### Finding the share of Se replaced by Te at which CdSe (wurtzite) has the wanted Poisson's ratio

For CdSe (wurtzite), the task is to tune the share of Se replaced by Te until the Poisson's ratio is 0.355, within 0.001. Each setting is calculated with PET-OMAD-S in UPET 0.3.1. The calculations can be done at 0, 25, 50, 75 and 100 % and at no other settings.

The first run, at 50 %, gives 0.361. The value is above the target. With only one point we cannot yet see the direction, so the next run was at 75 %, giving 0.359. The last step went the right way but not far enough, so the next run is at 100 %, further on. It gives 0.355. The target is met at 100 % with 0.355. In total the search needed three runs.